Which biaxial strain in the (001) plane brings the mean nearest-neighbour distance of ZrHfO4 (Pc) to 2.054 Å? We accept results within 0.001 Å. Each run is done with VASP at the r2SCAN level. Runs can be done at -2.4, -1.6, -0.8 and 0 % and nowhere else. Any answer has to come from one of these settings.

At 0 %, the first calculation gives 2.061 Å. So far the result is too high. From physics, stretching a crystal usually moves its atoms apart. The next setting is chosen on the side this points to. −1.6 % gives 2.047 Å. A linear estimate from the last two points puts the target near −0.80 %. We run −0.8 %, the closest setting. It gives 2.054 Å. That is within the tolerance of the target. The search ends here.